Using r2SCAN in the unnamed code, the minimum direct gap is calculated for candidates from a set of 12 crystals of space group P3m1, one after another, until one reaches 2.7 eV within 0.1 eV.

Earlier calculations give the volume per atom of each candidate, as listed in the following table.

\begin{tabular}{lr}
\hline
candidate & volume per atom (Å³) \\
\hline
AlGa5N6 & 11.2 \\
Cd2HgSe3 & 29.1 \\
Ga5InP6 & 21.1 \\
Mg3Zn3SeS5 & 21.7 \\
AlGa2InP4 & 21.6 \\
MgCd3Se2S2 & 26.4 \\
AlBP2 & 16.0 \\
Zn3CdSe2S2 & 22.5 \\
MgZn3Te2Se2 & 26.7 \\
AlIn5As2P4 & 26.0 \\
Mg2Zn2SeS3 & 21.9 \\
AlIn5AsP5 & 25.3 \\
\hline
\end{tabular}

For crystals of space group P3m1, earlier results show a general trend: where the volume per atom is larger, the minimum direct gap is mostly smaller. This trend guides the choice. The search begins with Ga5InP6, and the calculation gives 1.3 eV. The value falls short of the target. The next choice is AlGa5N6, which has a smaller volume per atom of 11.2 Å³, and the calculation gives 2.6 eV. This crystal meets the target of 2.7 eV within the tolerance, and the search ends after two runs.